## Crystals of space group Cm: screening by minimum direct gap

Which of 10 crystals of space group Cm has a minimum direct gap of 3.55 eV, within 0.09 eV? The minimum direct gap is calculated with r2SCAN in the unnamed plane-wave code, one candidate at a time. The geometries were relaxed with PBEsol prior to these calculations.

Known values of mean atomic mass for all candidates:

| candidate | mean atomic mass (u) |
|---|---|
| Al5In3N8 | 37.0 |
| Al2GaInS6 | 43.1 |
| Al2In4As3P3 | 69.2 |
| AlGa5As3P3 | 57.8 |
| Al5In3Sb8 | 90.8 |
| Al2GaBSb2As2 | 66.0 |
| Al5In3P8 | 45.4 |
| YSc2GaSiO8 | 31.1 |
| Al5In3As8 | 67.4 |
| Mg5ZnO6 | 23.6 |

Earlier results for crystals of space group Cm show that those with a higher mean atomic mass mostly have a smaller minimum direct gap. This trend guides the choice of candidates, and it applies only to crystals of space group Cm.

The first candidate is Al2GaBSb2As2, with a minimum direct gap of 0.47 eV.

Too low: the search moves to a lower mean atomic mass, choosing Mg5ZnO6 (23.6 u). The result is 3.59 eV.

This crystal is the one that was looked for. No further candidates are checked.